For PtSeS (single layer), the question is which biaxial strain in its plane gives a minimum direct gap of 1.62 eV within 0.01 eV. Each run is a PBEsol calculation in FLEUR. The entries for this crystal cover -2, -1, 0, +1 and +2 % and no other settings.

A first calculation at -1 % yields 1.67 eV.

Since the result exceeds the target and a single run cannot show the direction, 0 % is tried next. The result is 1.62 eV. This value is close enough to 1.62 eV, so no further runs are needed. Total: two runs.